Among 11 crystals with the half-Heusler structure, I searched for one whose density equals 8.8 g/cm³ to within 0.2 g/cm³, using PBE calculations in VASP, one candidate at a time.

I used the already known mean atomic masses of the candidates, collected in the following table.

| candidate | mean atomic mass (u) |
|---|---|
| KInIr | 115.4 |
| NaBeAs | 35.6 |
| HfZnSb | 121.9 |
| YNiBi | 118.9 |
| MgPtSb | 113.7 |
| LiCeBi | 118.7 |
| CePtBi | 181.4 |
| KLiO | 20.7 |
| MgNiBi | 97.3 |
| RuMoSi | 75.0 |
| CoMoSi | 61.0 |

Earlier results for crystals with the half-Heusler structure show that those with a higher mean atomic mass mostly have a higher density. I used this to guide the choice of the next candidate.

The density of LiCeBi, the first candidate, is 7.4 g/cm³.

Since the result falls short of the target, the next candidate has a higher mean atomic mass. I took YNiBi (118.9 u) and obtained 8.7 g/cm³.

With this result, the crystal meets the target value 8.8 g/cm³, and no further candidates were needed.